Target: a density of 4.891 g/cm³, within 0.200 g/cm³, among 13 crystals that contain oxygen. Candidates are computed one by one using PBE in VASP 6.6.1. The known mean atomic mass of each candidate:

| candidate | structure | mean atomic mass (u) |
|---|---|---|
| RbW2O6 | Fd-3m | 61.02 |
| NbCrO4 | Imm2 | 34.82 |
| La2PtO4 | I4/mmm | 76.70 |
| Zr2HfGeO8 | I-42m | 46.80 |
| Sr2Br2O | Cmmm | 70.21 |
| CaTi2PbO6 | Pmm2 | 43.90 |
| NbV2MoO8 | Cmmm | 34.89 |
| Ba2NbFeO6 | Amm2 | 51.94 |
| LiInO | C2/m | 45.92 |
| RbZn2BBr2O3 | R32 | 48.32 |
| Ba2SnPbO6 | P4/mmm | 69.66 |
| BaCaWPbO6 | I-4 | 66.44 |
| Na2O | Pnma | 20.66 |

For crystals that contain oxygen, earlier results mostly pair a higher mean atomic mass with a higher density, and this guides the search.

The first candidate is NbCrO4, with a density of 3.245 g/cm³. Below the target, hence Ba2NbFeO6 next, whose mean atomic mass of 51.94 u is higher. Result: 6.219 g/cm³. The last two results, joined by a straight line, suggest a mean atomic mass of roughly 44.30 u. The remaining candidate nearest to it, CaTi2PbO6 at 43.90 u, yields 5.370 g/cm³. A linear estimate from the last two results points to a mean atomic mass near 39.36 u, so we take NbV2MoO8 (34.89 u), the nearest remaining, and get 5.329 g/cm³. The search ends without a match. The results so far and the search rule put the wanted mean atomic mass between 34.82 u and 34.89 u, and no untried candidate falls in that range. The closest result was that of NbV2MoO8, at 5.329 g/cm³.